For Li2VBiO6 (R3) we search for the biaxial strain in the (0001) plane that gives a density of 5.667 g/cm³ within 0.010 g/cm³. Each run is a PBEsol calculation in VASP. Only -1, 0, +1 and +2 % are available as settings for a run.

Starting point: 0 %, which gives 5.575 g/cm³.

The current result is too low. It helps to recall that stretching a crystal usually lowers its density. Following that, we moved to −1 %, with a result of 5.667 g/cm³.

That is within the tolerance, so the search ends here.